### Which biaxial strain in the (10-10) plane gives SiO2 (P6_222) the wanted mean nearest-neighbour distance

The goal is the biaxial strain in the (10-10) plane at which SiO2 (P6_222) has a mean nearest-neighbour distance of 1.6269 Å, to within 0.0010 Å. Runs use PBEsol in Quantum ESPRESSO. Settings available for runs: -3, -1.5, 0, +1.5 and +3 %. Intermediate values are not covered.

The first run, at 0 %, gives 1.6166 Å. The value so far is too low. Since stretching a crystal usually moves its atoms apart, the next setting is +3 %, which gives 1.6273 Å. With this result inside the tolerance, the search is complete.